Which of these 11 films with (010) faces has an ionisation energy of 4.517 eV, give or take 0.100 eV? We go through them one by one, computing the ionisation energy with PBEsol in VASP. Each candidate's mean nearest-neighbour distance is already known from earlier calculations, and the table below lists them:

| candidate | crystal structure | film | mean nearest-neighbour distance (Å) |
|---|---|---|---|
| AlIn2P3(010) | Cc | 10.5 Å | 2.41 |
| HfSiO4(010) | Cmmm | 6.5 Å | 1.83 |
| MgPbS2(010) | Pmmn | 8.5 Å | 2.64 |
| Al2AsP(010) | Pmc2_1 | 6.8 Å | 2.38 |
| Ca2ZrSnS6(010) | P2_1/c | 10.5 Å | 2.51 |
| TiSiO4(010) | Cmmm | 9.5 Å | 1.82 |
| KIO3(010) | P2_1/m | 9.6 Å | 1.99 |
| Zn2CdO3(010) | Imm2 | 15.0 Å | 1.98 |
| Al6SbAsP4(010) | Cm | 17.9 Å | 2.39 |
| GaAlSb2(010) | Pmc2_1 | 22.5 Å | 2.64 |
| KAgO2(010) | P2_1/c | 7.4 Å | 2.12 |

Earlier results for films with (010) faces show that a larger mean nearest-neighbour distance mostly goes with a lower ionisation energy, and we use that to pick the next candidate.

The first candidate is TiSiO4(010), with an ionisation energy of 7.385 eV. The result is too high, so a crystal with a larger mean nearest-neighbour distance comes next: MgPbS2(010), with a mean nearest-neighbour distance of 2.64 Å. It gives 4.506 eV. With that result, close to 4.517 eV, this crystal is the one the search was looking for.